Using GPAW at the PBEsol level, I search for the biaxial strain in the (100) plane that brings the maximum zone-centre phonon frequency without LO shift of WMo (Cmmm) to 232.97 cm⁻¹, with a tolerance of 1.00 cm⁻¹. Only the settings 0, +0.8, +1.6 and +2.4 % could be computed, so the answer has to be chosen from among them.

I start at 0 % and obtain 252.48 cm⁻¹.

My first result, obtained at one limit of the settings, exceeded the target. With only one direction left to explore, I ran +1.6 % next and obtained 232.98 cm⁻¹. The result agrees with 232.97 cm⁻¹ within the tolerance, which concluded the search. In total I made two runs.